A crystal with a transverse speed of sound of 5.4 km/s within 0.1 km/s is sought among 12 crystals that contain sulfur. The calculations, performed one candidate at a time, employ r2SCAN in the unnamed plane-wave code.

Previously calculated values of the volume per atom are available for all candidates and are reported in the table that follows.

\begin{tabular}{lrr}
\hline
candidate & structure & volume per atom (Å³) \\
\hline
Ge3Se2S & Immm & 21.3 \\
CdAg2PbTeS3 & Cm & 27.4 \\
FeS2 & Pa-3 & 13.2 \\
Lu3PbS4 & Pm-3m & 21.1 \\
Hg2TeS & P-4m2 & 30.6 \\
TiZnCu2Se2S2 & Fmm2 & 20.3 \\
Zn3TeS2 & P3m1 & 22.4 \\
CdPbS2 & C2/m & 23.5 \\
MgHg4S5 & I-4m2 & 25.3 \\
Zn2Hg2SeS3 & P3m1 & 23.4 \\
ZnCu2PbSe2S2 & Fmm2 & 22.2 \\
FeTeS & Pmn2\_1 & 17.3 \\
\hline
\end{tabular}

Among crystals that contain sulfur, previous calculations indicate that a larger volume per atom generally accompanies a lower transverse speed of sound, and the selection is made accordingly.

The first candidate is TiZnCu2Se2S2, with a calculated transverse speed of sound of 2.1 km/s.

With the result too low, FeS2 is selected for its smaller volume per atom (13.2 Å³). Its calculated value is 5.4 km/s.

With this result, the desired crystal has been found after two runs in total.